We search 9 crystals that contain mercury for a maximum zone-centre phonon frequency without LO shift of 291.8 cm⁻¹, within 8.0 cm⁻¹, and calculate the maximum zone-centre phonon frequency without LO shift for one candidate at a time with PET-MAD-S 1.6 in UPET 0.3.1.

The following table shows the bulk modulus of the candidates, which earlier calculations provide.

```
candidate            bulk modulus (GPa)
Cu2HgPbS4 (I-42m)                  64.9
MgHgS2 (P4/mmm)                    74.8
SrHgN (P4_2/mmc)                   57.7
ZnHg2SeS2 (Cm)                     56.8
HgSnPb2Te4 (P4/mmm)                38.5
Zn2CdHg3S6 (P3m1)                  60.8
Hg4Te2SeS (P3m1)                   42.1
K2HgAs (P6_3/mmc)                  19.7
MgHgTeSe (R3m)                     41.7
```

The choice follows a trend from earlier results. In crystals that contain mercury, the maximum zone-centre phonon frequency without LO shift is mostly higher when the bulk modulus is higher.

The first candidate is Hg4Te2SeS, and its maximum zone-centre phonon frequency without LO shift is 231.3 cm⁻¹. With the result below the target, we turn to a higher bulk modulus. The candidate ZnHg2SeS2 has a bulk modulus of 56.8 GPa and gives 298.0 cm⁻¹. The search stops here, after two runs, because this crystal meets the target closely enough.